In this example we want to find the biaxial strain in the (100) plane at which the volume per atom of Si5GeN8 (I-4) comes to 10.124 Å³, within 0.010 Å³. We answer this with calculations using PBE in VASP. Only 0, +0.75, +1.5 and +2.25 % are available as settings for the runs, and any answer must be chosen from among them.

To get started, we calculate at 0 % and obtain 10.046 Å³.

With a value that is too low, we can use what physics tells us to pick the next setting. In this case stretching a crystal usually gives it more volume, which points toward +0.75 %, and that setting gives 10.119 Å³. We have found the setting we were looking for: +0.75 % gives 10.119 Å³, which meets the target of 10.124 Å³ after two runs.